Among 12 sheets that contain selenium, one with a minimum direct gap of 1.234 eV is sought. The tolerance is 0.050 eV. Calculations use PBEsol+D3 in SIESTA 5.4.2 and cover one candidate per run.

The following table gives the mean nearest-neighbour distance of the candidates. These values come from earlier calculations.

| candidate | form | mean nearest-neighbour distance (Å) |
|---|---|---|
| Ga4SeS3 | 2 layers | 2.361 |
| In3Se2S | 2 layers | 2.592 |
| InSe | 3 layers | 2.653 |
| Bi2Se3 | single layer | 2.901 |
| SnSe2 | single layer | 2.735 |
| Ga2SeS | parallel, S over Se | 2.403 |
| In4Se3S | 2 layers | 2.608 |
| Sb2Se3 | single layer | 2.738 |
| ZnSnSe2 | 2 layers | 2.565 |
| Al2SeS | single layer | 2.391 |
| BiSbSe3 | turned 180°, Se over Sb | 2.871 |
| GaInSe2 | single layer | 2.565 |

Earlier results cover sheets that contain selenium. Within this group, the minimum direct gap is mostly smaller when the mean nearest-neighbour distance is larger. This trend guides the next choice.

First, GaInSe2 is tried. Its minimum direct gap is 1.757 eV. Since the value is too high, SnSe2 follows. Its mean nearest-neighbour distance of 2.735 Å is larger. The calculation gives 1.154 eV. The value lies below the target. So the next candidate should have a smaller mean nearest-neighbour distance. InSe is chosen, at 2.653 Å. Its result is 0.902 eV. With InSe, the value moved the wrong way. So the mean nearest-neighbour distance alone does not decide the outcome. Since the value is too low, In3Se2S follows. Its mean nearest-neighbour distance of 2.592 Å is smaller. The calculation gives 1.251 eV. Its value meets the target of 1.234 eV within the tolerance. The search stops with this crystal.